Which biaxial strain in the (0001) plane gives Cd2PI (R3m) a volume per atom of 30.312 Å³, within 0.060 Å³? This is found by calculation, with PBEsol in GPAW. No setting other than -1.5, -0.75, 0, +0.75 and +1.5 % can be run.

First run at 0 %: the result is 30.739 Å³. So far the result is too high. It is known that stretching a crystal usually gives it more volume. The search therefore moves to −1.5 %, which gives 30.110 Å³. Drawing a straight line through the last two results puts the target near −1.02 %. At −0.75 %, the nearest available, the value is 30.423 Å³. The results for −1.5 % and −0.75 % lie on either side of 30.312 Å³. These are adjacent settings, so there is nothing left to try, and neither is within the tolerance. Of the two, −0.75 % comes closer with 30.423 Å³. Interpolating linearly gives about −1.02 % for the target.